Here 14 crystals that contain selenium are searched for a band gap of 1.75 eV, within 0.10 eV, with one candidate at a time calculated by HSE06+D3(BJ) in VASP. The crystal structures had been relaxed with PBEsol before these calculations. The table below lists the mean atomic mass, already known, for each candidate.

```
candidate	mean atomic mass (u)
Na3AsSe2S2 (P2_1)	45.7
ZnCdSe2 (P3m1)	83.9
Zn3HgSe4 (Pm)	89.1
InAu3Se2 (Pmma)	143.9
Cd3HgSe4 (Pm)	106.7
ZnSe (P6_3mc)	72.2
GaCuSe2 (I-42d)	72.8
CdHgSeS (P3m1)	106.0
Hg4Te3Se (P3m1)	158.0
Cd3SeS2 (I-4m2)	80.1
AlInCu2Se4 (I-4)	73.1
ZnCu2SnSe2S2 (P1)	66.7
MgZn3SeS3 (Cm)	49.4
Cd2HgSeS2 (P3m1)	94.8
```

The choice is guided by earlier results for crystals that contain selenium: in these, a higher mean atomic mass mostly comes with a smaller band gap.

The first candidate is ZnSe, and its band gap comes out as 2.55 eV. That is too high, so a crystal with a higher mean atomic mass comes next: CdHgSeS, whose mean atomic mass is 106.0 u. It gives 0.81 eV. By a linear estimate from the last two results, the target corresponds to a mean atomic mass of about 87.7 u. The closest remaining candidate, Zn3HgSe4 at 89.1 u, gives 1.58 eV. A straight line through the last two results puts the target at a mean atomic mass of about 85.4 u. Of those left, ZnCdSe2 comes nearest (83.9 u), and it gives 1.80 eV. Since this is within the tolerance of the target value, this crystal is the one that was looked for, found after four runs.